## Matching a required Fermi velocity within crystals of the Cu3Au type that contain nickel

Among 8 crystals of the Cu3Au type that contain nickel, I looked for one with a Fermi velocity of 2.81 ×10⁵ m/s to within 0.09 ×10⁵ m/s, running PBE in CP2K 2026.2 on one candidate after the other. The crystal structures were relaxed with PBEsol beforehand, and these calculations use those geometries. Every candidate has a known mean atomic mass, shown in the following table.

<table>
<tr><th>candidate</th><th>mean atomic mass (u)</th></tr>
<tr><td>AlNi3</td><td>50.77</td></tr>
<tr><td>NiCu3</td><td>62.33</td></tr>
<tr><td>Fe3Ni</td><td>56.56</td></tr>
<tr><td>NiMo3</td><td>86.64</td></tr>
<tr><td>MnNi3</td><td>57.75</td></tr>
<tr><td>Ni3Si</td><td>51.04</td></tr>
<tr><td>Ni3Pt</td><td>92.79</td></tr>
<tr><td>NiAg3</td><td>95.58</td></tr>
</table>

For crystals of the Cu3Au type that contain nickel, earlier results link a higher mean atomic mass to a higher Fermi velocity in most cases. This is used to pick the next candidate.

The first candidate is AlNi3, with a Fermi velocity of 2.56 ×10⁵ m/s. Too low. The next candidate is Fe3Ni, whose mean atomic mass is higher at 56.56 u, and it gives 2.82 ×10⁵ m/s. This is close enough to 2.81 ×10⁵ m/s, and the search ends here after two runs.